One at a time, 16 crystals that contain tin are examined with PET-MAD-S 1.6 in UPET to find a crystal whose mean nearest-neighbour distance comes to 2.55 Å, within 0.04 Å.

The candidates are listed below together with their mean atomic mass, which is known beforehand.

| candidate | structure | mean atomic mass (u) |
|---|---|---|
| AuSn2AsO6 | Pmm2 | 60.5 |
| TiSnPb2O6 | P4mm | 67.7 |
| InAgSn | R3m | 113.8 |
| Tl2CdSnTe4 | I-42m | 143.8 |
| GeSn2Te2Se | Cm | 107.4 |
| Cu2ZnSnS4 | Ama2 | 54.9 |
| GeSn2N4 | Pm | 52.3 |
| ZnSn2F6 | Immm | 46.3 |
| Sn3Se2S | Immm | 91.0 |
| Ni3Sn | Fm-3m | 73.7 |
| HfSn | Pnma | 148.6 |
| SnS | zinc blende | 75.4 |
| Si3Ge4Sn | P-4m2 | 61.7 |
| Hg2GeSnAs3P | P1 | 106.0 |
| GeSn5C2 | R3m | 86.3 |
| K2HgSnTe2S2 | Fmm2 | 89.6 |

In crystals that contain tin, as earlier calculations show, a higher mean atomic mass mostly coincides with a larger mean nearest-neighbour distance. The search takes this tendency as its guide.

1. Calculated first, TiSnPb2O6 has a mean nearest-neighbour distance of 2.05 Å.
2. The result falls short of the target, and the search turns to a higher mean atomic mass. The choice is GeSn2Te2Se, at 107.4 u, which yields 2.87 Å.
3. A linear estimate from the last two results gives a mean atomic mass of about 91.9 u. Sn3Se2S is nearest among those left. Its mean atomic mass is 91.0 u, and it gives 2.96 Å.
4. With Sn3Se2S, the value moved in the wrong direction, a reminder that the mean atomic mass is only a rough guide. The search proceeds. Since the value is too high, the next candidate should have a lower mean atomic mass. Ni3Sn, with 73.7 u, gives 2.54 Å.

This crystal fulfils the requirement, and no further candidates need to be examined.